### The effective hole mass of crystals of space group Cm and the search for a target value

This part of the report searches 11 crystals of space group Cm for one with an effective hole mass of 0.64 mₑ, within 0.02 mₑ, and the effective hole mass of each candidate is calculated in turn with PW91 in SIESTA. Before these calculations, the structures of the crystals had been relaxed with a different method, PBEsol.

The table below gives the minimum direct gap for each candidate, taken from earlier calculations.

\begin{tabular}{lr}
\hline
candidate & minimum direct gap (eV) \\
\hline
Si3SnC4 & 2.4 \\
Si3PbC4 & 1.7 \\
Sc2Al3In2N7 & 2.4 \\
SiGe3Sn2N8 & 1.1 \\
TaNbAl2O8 & 3.8 \\
Y2Sc2Al3N7 & 1.5 \\
Al2GaIn2As5 & 0.7 \\
Al3GaIn2P6 & 1.6 \\
Sc2Al3Ga2N7 & 2.5 \\
AlB2PN2 & 1.6 \\
Si3GeC4 & 2.8 \\
\hline
\end{tabular}

Since earlier results for crystals of space group Cm show that a larger minimum direct gap generally comes with a larger effective hole mass, this was used as a guide in the search.

Starting with Sc2Al3In2N7, the effective hole mass comes out as 0.53 mₑ.

Since the result is too low, I chose a crystal with a larger minimum direct gap next, namely Sc2Al3Ga2N7 (2.5 eV), and it gives 0.53 mₑ.

As this is too low, a crystal with a larger minimum direct gap was needed, so Si3GeC4 (minimum direct gap of 2.8 eV) came next and gave 0.64 mₑ.

This is close enough to the target of 0.64 mₑ, so this crystal is the one that was sought, found after three runs.